This problem asks for the share of Bi replaced by Sc that brings the lattice parameter c of Bi2SO2 (I4/mmm) to 11.26 Å, within 0.04 Å. Each run is a PBEsol calculation in VASP 6.6.1. Calculations can be carried out only at the following settings: 0, 25, 50, 75 and 100 %.

A first run is made at 50 %. It gives 11.49 Å. As the value exceeds the target and one point gives no direction, a second calculation is carried out at 75 %. It yields 11.27 Å. This is within the tolerance, and the search ends here.